The mean nearest-neighbour distance of AlGa4As5 (I-4) depends on the biaxial strain in the (001) plane. Target: 2.4867 Å, tolerance 0.0006 Å. Each run is a MACE-MPA-0 calculation in MACE. We can run at 0, +0.5, +1 and +1.5 % and at no other setting.

At 0 %, the first calculation gives 2.4791 Å. The last result was too low. The next step follows because stretching a crystal usually moves its atoms apart. It is +1 %, which gives 2.4864 Å. This is within the tolerance. The search ends after two runs.